Which of the 10 crystals of 6 elements has a volume per atom of 32.601 Å³, give or take 0.900 Å³? I checked one candidate at a time with PBEsol calculations in VASP. Below is the mean atomic mass of each candidate, which was known beforehand.

```
candidate        structure  mean atomic mass (u)
BaLi2MgAsPO8            P3                    29
AlGa2InSb2AsP           Cm                    79
Cu4Hg2GePbSe2S6         Cm                    80
BaCa2PbBiSbS          I4mm                   112
Ag2HgSiTe2SeO           Cm                    99
Al2InBSb2AsP            Pm                    66
Li4TaNbVBiO12           R3                    38
CsKAgBiI5Br           Imm2                   120
Cu2HgSiTeSeS2           Cm                    78
Li2MgPbAsPO8            P3                    34
```

To choose, I relied on what earlier results show for crystals of 6 elements: where the mean atomic mass is higher, the volume per atom is mostly larger too.

1. Starting with Cu4Hg2GePbSe2S6, I got a volume per atom of 21.365 Å³.
2. The value was below the target. Going to a higher mean atomic mass meant CsKAgBiI5Br, at 120 u, which gave 40.937 Å³.
3. A linear estimate from the last two results gives a mean atomic mass of about 103 u. The nearest candidate still left was Ag2HgSiTe2SeO (99 u), which gave 26.112 Å³.
4. Going by a straight line through the last two results, a mean atomic mass of about 108 u should hit the target. That made BaCa2PbBiSbS, with 112 u, the next choice, and it gave 32.947 Å³.

That puts it within the tolerance, so I stopped the search with this crystal.